At which biaxial strain in the (001) plane does the density of Ti3W3C5 (Cm) reach 10.55 g/cm³, within 0.02 g/cm³? We answer this with PBEsol calculations in the unnamed code. The calculations cover only the settings 0, +0.8, +1.6 and +2.4 %.

The first run, at +0.8 %, gives 10.43 g/cm³. The value so far is too low. Since stretching a crystal usually lowers its density, the next run moves to 0 %, which gives 10.54 g/cm³. This meets the target 10.55 g/cm³ within the tolerance and ends the search after two runs.